**Finding the biaxial strain in the (001) plane that gives ZrHfTi2O8 (Cm) a chosen band gap**

The question is this. At what biaxial strain in the (001) plane does the band gap of ZrHfTi2O8 (Cm) reach 2.731 eV, within 0.006 eV? We answer it with PBEsol calculations in SIESTA. Calculations can be run at -2.4, -1.6, -0.8 and 0 %, and at no other setting.

At 0 %, the starting point, the value is 2.675 eV. Starting at an extreme setting gave a value that was too low. Only one direction is now open. The next run uses −0.8 % and returns 2.681 eV. The change was in the right direction but too small. At −2.4 %, further along, we get 2.794 eV. From the last two runs, a linear estimate gives roughly −1.51 %. The closest setting we can use is −1.6 %. There the value is 2.733 eV. That is close enough to 2.731 eV. The search stops after four runs.